Among 9 crystals of three elements, we want the one that reaches a maximum zone-centre phonon frequency without LO shift of 539.8 cm⁻¹, within 20.0 cm⁻¹. We compute the maximum zone-centre phonon frequency without LO shift with PET-OMat-S in UPET, one crystal after another.

We start with what we have, the mean atomic mass of every candidate:

```
candidate  structure  mean atomic mass (u)
Hf5Ta3Si8       Pmm2                 103.7
Y2Ga3N5       I4/mmm                  45.7
SrIrAs      P6_3/mmc                 118.3
BeCuS2         P-4m2                  34.2
Co2Ni3Cu2         Cm                  60.1
Ti2NbRu3      P4/mmm                  82.0
VMnO4           Cmmm                  28.3
Al4NiCu         Cmmm                  38.4
MgHg4S5        I-4m2                  98.7
```

Here the mean atomic mass helps us. For crystals of three elements, earlier results show that a higher mean atomic mass mostly means a lower maximum zone-centre phonon frequency without LO shift, so we pick candidates accordingly. The first candidate is Al4NiCu, which gives 366.1 cm⁻¹. The result is below the target, so we go for a lower mean atomic mass. With VMnO4, at 28.3 u, we get 671.3 cm⁻¹. The linear estimate from our last two results points to a mean atomic mass of about 32.7 u. We take BeCuS2, nearest at 34.2 u, and get 543.8 cm⁻¹. This crystal meets 539.8 cm⁻¹, and we need to look no further.